Target: a band gap of 3.232 eV for WMoO6 (single layer), within 0.050 eV. Setting: biaxial strain in its plane. Method: HSE06@PBE in GPAW. The structures used here had been relaxed beforehand with a different method, PBE. The available settings are limited to 0, +1.5, +3 and +4.5 %.

We start at 0 %, which gives 3.099 eV. Run one used an extreme setting, and its value was too low. That leaves settings on one side only, and +3 % comes next, giving 3.582 eV. By a linear estimate from the last two points, the target sits at about +0.8 %. The run at +1.5 %, the closest available, gives 3.341 eV. The search ends without a match. The target of 3.232 eV falls between the results for the neighbouring settings 0 % and +1.5 %, and both miss the tolerance. +1.5 % comes closest with 3.341 eV. Interpolating linearly puts the target at roughly +0.8 %.